What pressure puts the density of states near the Fermi level of BaSnN3 (cubic perovskite) at 1.040 states/eV per atom? Within 0.004 states/eV per atom is good enough. We try settings one by one with r2SCAN in VASP 6.6.1. Runs are possible at 0, 1.5, 3 and 6 GPa. That's the full list.

The first run is at 0 GPa, and it gives 1.125 states/eV per atom. The first run used the extreme setting. Its value came out too high. That leaves one direction. We try 3 GPa and get 1.081 states/eV per atom. Draw a straight line through the last two runs. It hits the target at about 5.8 GPa. The nearest setting we can use is 6 GPa. There we get 1.040 states/eV per atom. That is inside the tolerance. We end the search after three runs.